The aim is to find the strain along [001] under uniaxial stress at which LiMgAs (half-Heusler) has a mean nearest-neighbour distance of 2.6718 Å, to within 0.0008 Å. The runs use MS2 in GPAW. The choice is limited to -0.75, 0, +0.75 and +1.5 %. Settings in between can't be run.

A first run at 0 % comes out at 2.6664 Å. The value so far is too low. Since stretching a crystal usually moves its atoms apart, the next setting to try is +0.75 %. It gives 2.6703 Å. The direction is right but the step was too short. Going further, to +1.5 %, gives 2.6744 Å. No available setting hits 2.6718 Å. It lies between the results of the neighbouring settings +0.75 % and +1.5 %, and both miss the tolerance. Closest is +0.75 % at 2.6703 Å. By linear interpolation, the target would be reached at about +1.02 %.

For reference, the full set of runs in the order they were done:

```
strain (%)  mean nearest-neighbour distance (Å)
0                                        2.6664
0.75                                     2.6703
1.5                                      2.6744
```